Dependence of the in-plane stress of Fe5Co3 (Cmmm) on the biaxial strain in the (001) plane

For Fe5Co3 (Cmmm), the biaxial strain in the (001) plane is varied until the calculated in-plane stress equals -2.6 GPa within 0.5 GPa. All runs use PBE in VASP 6.6.1. Calculations are available only at the settings -1.5, -0.75, +0.75 and +1.5 %.

The search begins at +0.75 %, where the result is 2.5 GPa. At this stage the value was too high. It is known that more stretching needs more tensile stress. The search therefore turned to -0.75 %, and the result was -2.8 GPa. Since this value is within the tolerance of the target value, no further runs are needed. An interpolation between the calculated points places the exact value of -2.6 GPa at roughly -0.693 %.